### Finding the pressure at which Al2In (I4/mmm) reaches a given density

For Al2In (I4/mmm), the density depends on the pressure. The aim is a density of 5.573 g/cm³, within 0.040 g/cm³. We calculate it with PET-OMAD-S in UPET. Only the settings 0, 4, 8 and 12 GPa can be computed. Values between them are not available.

The search starts at 0 GPa, which gives 4.823 g/cm³. So far the result is too low. It is known that pressure raises the density. The search therefore moves to 8 GPa. The value there is 5.352 g/cm³. A linear estimate from the last two results points to about 11.3 GPa. We take the closest setting, 12 GPa, and obtain 5.547 g/cm³. The result is close enough to 5.573 g/cm³. The search is complete after three runs.